The aim here is to find the pressure at which the mean nearest-neighbour distance of SiSn (I-4m2) reaches 2.7466 Å within 0.0030 Å, using r2SCAN calculations in VASP. Runs are available at 0, 2, 4 and 6 GPa and at no other settings, which means the setting in question can only be one of these.

At 0 GPa, the first value obtained is 2.7665 Å. It is known that pressure usually brings the atoms closer together. With the current value too high, this pointed the search toward 4 GPa, and the run there gave 2.7262 Å. A straight line through the last two runs reaches the target at about 2.0 GPa, so the nearest available setting, 2 GPa, is taken next and gives 2.7453 Å. The run at 2 GPa, with 2.7453 Å, meets the target of 2.7466 Å, and the search ends after three runs.